Our task is to find the pressure at which Si (diamond) has a volume per atom of 18.7 Å³, within 0.1 Å³. We shall do this by running PBEsol calculations in VASP 6.6.1. We are limited to a fixed set of settings here, namely 0, 2, 4, 6 and 8 GPa, so no other values can be chosen.

The first run, at 0 GPa, gives 20.1 Å³. With the value currently too high, we can use the fact that pressure lowers the volume per atom. This points us to 4 GPa, which gives 19.3 Å³. We are getting closer, but not yet there. Going further, to 8 GPa, gives 18.7 Å³. This lies within the tolerance, so the search is finished after three runs.

For reference, here are all of the runs from this example, in the order we made them.

```
pressure (GPa)	volume per atom (Å³)
0	20.1
4	19.3
8	18.7
```